Calculations with PBE in GPAW search 11 films that contain gallium for an electron affinity of 4.5 eV, within 0.1 eV, one candidate at a time.

The table below collects the band gap of every candidate, taken from earlier calculations.

| candidate | crystal structure | film | band gap (eV) |
|---|---|---|---|
| Ga3InAs4(010) | Cm | 8.3 Å | 1.23 |
| GaAlN2(11-20) | P3m1 | 7.9 Å | 2.06 |
| Ga2SbAs(11-20) | P3m1 | 6.3 Å | 0.54 |
| AlGa3InAs5(010) | Cm | 8.3 Å | 1.14 |
| AlGaIn2Sb4(010) | Cm | 6.8 Å | 0.23 |
| GaSb(110) | zinc blende | 11.0 Å | 0.46 |
| Ga4TeSe5(010) | – | 12 Å, Te at the surface | 1.17 |
| GaAs(110) | zinc blende | 14.2 Å | 0.77 |
| AlGaAsN(11-20) | R3m | 3.6 Å | 2.24 |
| AlGa2SbAs2(11-20) | P3m1 | 8.4 Å | 0.96 |
| LiGaTe2(11-20) | R3m | 6.6 Å | 1.12 |

For films that contain gallium, earlier results link a larger band gap to a smaller electron affinity in most cases, and the search relies on this link.

The first candidate is Ga3InAs4(010), and its electron affinity is 3.9 eV.

To raise the result, the next candidate is AlGaIn2Sb4(010), whose band gap of 0.23 eV is smaller. It gives 4.5 eV.

This crystal fits the target of 4.5 eV, and the search concludes after two runs in total.